# Target shear modulus among crystals that contain indium

This page records a search among 11 crystals that contain indium for a shear modulus of 28 GPa, with a tolerance of 1 GPa. Each candidate is calculated in turn with MACE-MPA-0 in MACE 0.3.16. The formation energy of each candidate is already known from earlier calculations and is listed below.

```
candidate     structure  formation energy (eV/atom)
In4SbAsP2         P-4m2                     −0.1869
ScIn3O6              R3                     −2.1950
InPbSe2          P4/mmm                     −0.4871
ScAlIn2O6        P4/mmm                     −1.9824
In6Sb2P3N          P3m1                      0.0039
Al2In3As2P3         R3m                     −0.3272
Al4In4SbAs7          Pm                     −0.3097
In3NiAg            P3m1                     −0.0490
In3SbP2            P3m1                     −0.1497
Al2InBSb2AsP       Pmm2                     −0.0077
InCu2BiO4          P2/m                     −1.1214
```

Earlier results for crystals that contain indium show that those with a higher formation energy mostly have a lower shear modulus, which guides the choice.

The first candidate is In6Sb2P3N, and its shear modulus comes out as 15 GPa.

The result is too low. Choosing a lower formation energy, we take InPbSe2, whose formation energy is −0.4871 eV/atom, and get 18 GPa.

The linear estimate from the last two results is a formation energy of about −2.1238 eV/atom. The closest remaining candidate is ScIn3O6, at −2.1950 eV/atom, which gives 65 GPa.

This is above the target, so we move to a crystal with a higher formation energy, namely InCu2BiO4 (−1.1214 eV/atom), which gives 27 GPa.

This is the crystal in question, found after four runs.